Goal: a formation energy of −0.4283 eV/atom, within 0.0700 eV/atom, among 15 crystals that contain gallium. Candidates are calculated singly with r2SCAN in VASP. Previous calculations supply the mean nearest-neighbour distance for all candidates. They are collected in the following table.

| candidate | structure | mean nearest-neighbour distance (Å) |
|---|---|---|
| Zn2Ga3InO8 | R-3m | 2.00 |
| GaAg | CsCl type | 2.83 |
| Al2GaIn2B3P8 | Pm | 2.17 |
| Al5GaAs5P | Cm | 2.43 |
| SrCaTaGaO6 | I-4 | 2.09 |
| GaInBiAs | P-4m2 | 2.64 |
| Ga2Pt6Ge | P-6 | 2.49 |
| GaB2N3 | Imm2 | 1.62 |
| Ga4As3P | R3m | 2.42 |
| Ga2BP3 | I-4m2 | 2.20 |
| Sc2GaN3 | P6_3/mmc | 2.09 |
| Ca2GaCuTe4 | I-42m | 2.75 |
| GaAl3N4 | R-3m | 2.03 |
| Al2GaAsP2 | P3m1 | 2.38 |
| AlGa4InN6 | P3m1 | 1.95 |

Among crystals that contain gallium, a larger mean nearest-neighbour distance mostly goes with a higher formation energy, as earlier results show. The search uses this to pick candidates.

For the first candidate, Zn2Ga3InO8, the result is −1.9519 eV/atom.

The result is too low. With a larger mean nearest-neighbour distance of 2.64 Å, GaInBiAs is next and gives −0.1649 eV/atom.

From a straight line through the two latest results, the target lies at a mean nearest-neighbour distance of roughly 2.55 Å. We take Ga2Pt6Ge, with 2.49 Å, and obtain −0.4477 eV/atom.

That meets the tolerance. The search ends here after three runs.